The task is to find which of 9 films with (110) faces has an electron affinity of 5.3 eV, within 0.1 eV. The electron affinity is calculated for one candidate at a time, with PBE in Quantum ESPRESSO 7.5. The crystal structures had been relaxed beforehand with a different method, PBEsol.

Earlier calculations provide the band gap for each of the candidates, which we collect in the table below.

| candidate | crystal structure | film | band gap (eV) |
|---|---|---|---|
| YSc2N3(110) | I4/mmm | 4.6 Å | 0.37 |
| Si(110) | diamond | 7.7 Å, H-capped | 1.21 |
| Ba2PtH6(110) | Cmce | 8.2 Å | 2.06 |
| HfSiO4(110) | I4_1/amd | 9.3 Å | 4.58 |
| GaAlN2(110) | P4/mmm | 4.1 Å | 1.14 |
| In2BN3(110) | – | 11 Å, B at the surface | 0.15 |
| BP(110) | zinc blende | 11.2 Å | 0.23 |
| ZrSnS4(110) | – | 8 Å, S at the surface | 0.93 |
| AlSb(110) | – | 13 Å, Sb at the surface | 0.63 |

Earlier results for films with (110) faces show that those with a larger band gap mostly have a smaller electron affinity, and we use this to guide the choice of the next candidate.

The search starts with YSc2N3(110), for which the result is 2.5 eV.

The result is too low, so we pick In2BN3(110), which has a smaller band gap of 0.15 eV. Its calculation gives 5.8 eV.

Since the result is above the target, we turn to a crystal with a larger band gap, namely BP(110) (0.23 eV). It gives 5.3 eV.

This is the crystal we were looking for, so the search ends here after three runs.